The goal is to find the share of Cu replaced by Pd that gives CoNiCu2 (Pmm2) a net spin moment per atom of 0.79 μB, within 0.01 μB. Calculations with PBEsol in SIESTA are used for this. The atomic positions and cells were relaxed with PBE beforehand. We were limited to runs at 0, 25, 50, 75 and 100 %.

I started at 25 %. This gives 0.58 μB. So far the value is too low. A single run cannot show the direction. The next run is at 75 %. It gives 0.73 μB. A straight line through the last two runs reaches the target at about 95 %. The nearest available setting is 100 %. It gives 0.79 μB. The target of 0.79 μB is met within the tolerance. The search took three runs.